## A target shear modulus sought within crystals that contain aluminium

The aim is to identify, among 14 crystals that contain aluminium, one whose shear modulus equals 129.1 GPa within 2.0 GPa. Each candidate is calculated separately in MACE 0.3.16 using MACE-MPA-0.

The table below shows the volume per atom of each candidate, as obtained in earlier calculations.

```
candidate           volume per atom (Å³)
Al2In3As3P2 (R3m)                   25.8
AlGa4InP6 (P3m1)                    21.9
AlInFe2Co4 (R-3m)                   12.5
AlGa4In3Sb8 (Cm)                    32.1
Al2GaIn2As5 (Cm)                    25.8
MgAlInO4 (Imma)                     11.5
AlIn2As3 (I-4m2)                    27.4
AlGaIn2As4 (P-42m)                  26.6
AlBPN (P3m1)                        11.7
Al2Ga2PN3 (Amm2)                    13.2
Al7NiCu4 (Pmmm)                     15.8
AlGaIn3Sb5 (Cm)                     33.4
AlGa3In4N8 (P3m1)                   13.8
Sc2AlInN4 (I4/mmm)                  11.2
```

Previous results for crystals that contain aluminium suggest that the shear modulus is mostly lower when the volume per atom is larger, and the candidates are chosen accordingly.

1. The initial calculation, for Al2Ga2PN3, returns 63.0 GPa.
2. With the value too low, Sc2AlInN4 is chosen next for its smaller volume per atom of 11.2 Å³. The calculation returns 129.9 GPa.

This crystal therefore meets the target of 129.1 GPa within the tolerance and is the one sought.